Which of 11 crystals with the Heusler structure that contain tungsten has a lattice parameter a of 6.051 Å, within 0.020 Å? Candidates are calculated one at a time with PBE in GPAW.

Below, each candidate with its mean atomic mass, which is known beforehand.

```json
[
  {"candidate": "TaV2W", "mean atomic mass (u)": 116.67},
  {"candidate": "V2RuW", "mean atomic mass (u)": 96.70},
  {"candidate": "RuWGe2", "mean atomic mass (u)": 107.54},
  {"candidate": "TaWMo2", "mean atomic mass (u)": 139.17},
  {"candidate": "AlFe2W", "mean atomic mass (u)": 80.63},
  {"candidate": "LiRu2W", "mean atomic mass (u)": 98.23},
  {"candidate": "NbWMo2", "mean atomic mass (u)": 117.16},
  {"candidate": "RuWSi2", "mean atomic mass (u)": 85.27},
  {"candidate": "AlOs2W", "mean atomic mass (u)": 147.82},
  {"candidate": "Mn2AlW", "mean atomic mass (u)": 80.17},
  {"candidate": "Al2NiW", "mean atomic mass (u)": 74.12}
]
```

Among crystals with the Heusler structure that contain tungsten, a higher mean atomic mass has mostly gone with a larger lattice parameter a in earlier results, so the choice is made with that in mind. For AlFe2W, the first candidate, the calculated lattice parameter a is 5.864 Å. The result lies below the target, so the search moves to a higher mean atomic mass. LiRu2W, at 98.23 u, gives 6.040 Å. Close enough to 6.051 Å. This crystal is the one, found after two runs.